The thickness of a film with (001) faces at which MgO (rock salt) reaches a given minimum direct gap

This part of the data set asks at which thickness of a film with (001) faces the minimum direct gap of MgO (rock salt) reaches 5.00 eV, within 0.01 eV. The answer comes from calculations with HSE06 in VASP. Structural relaxation was done beforehand with PBEsol, and the values here were calculated on those structures. The data set contains runs for 4.2, 8.4, 12.6 and 16.8 Å, and for no other settings.

The first run, at 16.8 Å, gives 5.03 eV. The search started at one end of the available settings. That first value is too high, so the remaining candidates all lie on one side, and 12.6 Å comes next. Its result is 5.00 eV. The result is within the tolerance, so the search stops here.